Among 8 films that contain sodium, we look for an electron affinity of 4.018 eV. Anything within 0.080 eV will do. The electron affinity comes from WC calculations in GPAW, done for one candidate after another. Keep in mind where the structures come from. They were relaxed earlier with PBEsol.

We already know the band gap of every candidate from earlier calculations. Here they are.

```
candidate       crystal structure                     film  band gap (eV)
NaCl(110)               rock salt                   11.9 Å            4.3
Na3PS3O(001)                    –   14 Å, O at the surface            2.4
Na3PS4(001)                     –   14 Å, S at the surface            2.4
Na3PSeS3(001)                   –  14 Å, Se at the surface            2.1
NaBiS2(11-20)                R-3m                    6.0 Å            0.5
Na3Bi(0001)              P6_3/mmc                    4.8 Å            0.2
NaLiAl2O4(010)               C2/m                    7.1 Å            3.2
Na3PTeS3(001)                   –  14 Å, Te at the surface            1.6
```

For films that contain sodium, past results show a trend. When the band gap is larger, the electron affinity is mostly smaller. We let this guide the search.

The first candidate is Na3PS4(001). Its electron affinity comes out at 3.349 eV. Since the value is too low, a crystal with a smaller band gap is chosen next. This is Na3PTeS3(001), with 1.6 eV, and it gives 3.987 eV. So this is the crystal that matches the target of 4.018 eV. The search ends.